We search 13 crystals that contain selenium for one with a band gap of 1.68 eV, within 0.08 eV, and calculate each candidate in turn with revPBE in Quantum ESPRESSO 7.5. All structures come from a prior relaxation with PBEsol.

We start from the mean atomic mass, already known for all candidates:

| candidate | structure | mean atomic mass (u) |
|---|---|---|
| SrLi2TaNbSe7 | Cmmm | 77.35 |
| Cd5Te4Se | R3m | 115.14 |
| SiSeS | P1 | 46.37 |
| MgCdSeS | P3m1 | 61.94 |
| SnTeSe | Cm | 108.43 |
| Cd6TeSe5 | P3m1 | 99.74 |
| Ba2NiWSe6 | Fm-3m | 99.10 |
| Zn2SeS | R3m | 60.45 |
| SiSnSe2S2 | P1 | 61.48 |
| TlAgSe2 | P3m1 | 117.55 |
| GeSnTeSe | Pmm2 | 99.48 |
| ZrTiSe4 | I-4m2 | 75.83 |
| Zn6TeSe5 | P3m1 | 76.23 |

We choose candidates using a trend from earlier results for crystals that contain selenium: where the mean atomic mass is higher, the band gap is mostly smaller.

We begin with Zn6TeSe5 and obtain a band gap of 0.65 eV.

The value falls short, and SiSeS (mean atomic mass 46.37 u, which is lower) comes next, giving 2.65 eV.

From the last two points, a straight line gave about 60.85 u for the mean atomic mass at the target. Zn2SeS, with 60.45 u, was nearest among those left and gave 1.65 eV.

That makes this crystal the one we want, and we stop here.